Which of these 12 crystals of space group P3m1 that contain sulfur reaches a minimum direct gap of 0.5 eV? A miss of up to 0.1 eV is allowed. We compute the minimum direct gap of one candidate after another, using r2SCAN in VASP 6.6.1.

From earlier calculations we have the volume per atom of all candidates. The table lists them.

```json
[
  {"candidate": "Zn6SeS5", "volume per atom (Å³)": 20.08},
  {"candidate": "Cd3TeS2", "volume per atom (Å³)": 28.48},
  {"candidate": "MgZn2CdS4", "volume per atom (Å³)": 21.72},
  {"candidate": "CaZnHgS3", "volume per atom (Å³)": 25.34},
  {"candidate": "Cd3SeS2", "volume per atom (Å³)": 26.57},
  {"candidate": "MgCd2Hg3S6", "volume per atom (Å³)": 25.30},
  {"candidate": "Mg3TeSeS", "volume per atom (Å³)": 27.23},
  {"candidate": "Zn2BeS3", "volume per atom (Å³)": 17.85},
  {"candidate": "Mg5HgS6", "volume per atom (Å³)": 23.16},
  {"candidate": "Mg5Hg3SeS7", "volume per atom (Å³)": 24.32},
  {"candidate": "Cd2TeS", "volume per atom (Å³)": 30.19},
  {"candidate": "Mg2Zn3HgS6", "volume per atom (Å³)": 21.57}
]
```

Earlier work on crystals of space group P3m1 that contain sulfur helps here. In those crystals, the minimum direct gap mostly falls as the volume per atom rises. So we pick candidates accordingly. We begin with Zn2BeS3. It gives 3.4 eV. That is too high. So we pick a crystal with a larger volume per atom: Cd2TeS, whose volume per atom is 30.19 Å³. It gives 0.5 eV. The search ends here. This crystal is the one.